At what pressure does the volume per atom of Au2IO3 (R-3m) reach 16.14 Å³ within 0.10 Å³? Runs with PBEsol in VASP 6.6.1 settle this. Calculations are available only at 0, 4, 8 and 12 GPa, so the answer must be chosen from these settings.

At 0 GPa, the starting point, the result is 16.94 Å³. It is known that pressure lowers the volume per atom. The present value is too high, so the search moves to 4 GPa and obtains 16.09 Å³. This meets the target of 16.14 Å³ within the tolerance, and no further runs are needed.